## Searching among crystals of two elements for a given effective electron mass

The task is to find, among 12 crystals of two elements, a crystal whose effective electron mass is 0.24 mₑ within 0.02 mₑ. Each candidate is calculated in turn with PW91, using FLEUR MaX-R8.1. It should be borne in mind that the atomic positions and cell shapes come from a prior relaxation with PBEsol. Earlier calculations have provided the band gap for every candidate. These are collected in the following table.

```
candidate,band gap (eV)
GaP (zinc blende),1.58
CdTe (zinc blende),0.70
InP (zinc blende),0.61
CsCl (rock salt),5.07
AlP (zinc blende),1.60
BiF3 (ReO3 type),3.10
CuCl (wurtzite),0.71
CsI (rock salt),4.07
SiC (zinc blende),1.40
SrS (rock salt),2.43
LiCl (rock salt),6.54
SnC (P6_3mc),0.88
```

In earlier results for crystals of two elements, those with a larger band gap have mostly had a larger effective electron mass, so we choose candidates with this in mind.

The first candidate is CsCl, whose effective electron mass comes out at 0.41 mₑ.

To bring the value down, we move to SrS, whose band gap of 2.43 eV is smaller. Its result is 0.41 mₑ.

Too high, so a smaller band gap is wanted. We take InP (0.61 eV), which yields 0.05 mₑ.

A linear estimate from the last two results points to a band gap of roughly 1.57 eV. Among those not yet tried, GaP lies nearest with 1.58 eV, and we obtain 0.32 mₑ.

From a linear estimate, a band gap of about 1.29 eV should hit the target. Of the remaining crystals, SiC is closest at 1.40 eV, and its result is 0.30 mₑ.

Since the value is too high, we choose CuCl, with a smaller band gap of 0.71 eV, and obtain 0.23 mₑ.

The search is complete: CuCl gives 0.23 mₑ, found after six runs.